There are 12 candidates, all of them crystals that contain bromine. We want one with a volume per atom of 31.78 Å³, accurate to 0.60 Å³. The calculations use PET-MAD-S 1.6, run in UPET. The mean atomic mass of each candidate is already known. It is listed below.

```
candidate            mean atomic mass (u)
CsLiBr2 (P4/nmm)                     74.9
Cd2AsBr (P3m1)                       94.9
K3BrCl2 (P-6m2)                      44.7
LiCuHBr (P3m1)                       37.8
Cs2Pb2Br3Cl3 (Amm2)                 102.6
NaAlBrN (R3m)                        36.0
KBr (CsCl type)                      59.5
RbBr (rock salt)                     82.7
PdSnBr6 (R-3)                        88.1
CsCdBr3 (P6_3/mmc)                   97.0
AgBr (rock salt)                     93.9
Cs2BrCl (P4/mmm)                     95.3
```

Earlier results for crystals that contain bromine show a trend. Those with a higher mean atomic mass mostly have a larger volume per atom. We use this to guide the choice.

Step 1: calculate NaAlBrN. The result is 23.43 Å³. Too low. Next comes KBr, with a higher mean atomic mass of 59.5 u. It yields 31.64 Å³. The tolerance is met. We have found the crystal after two runs.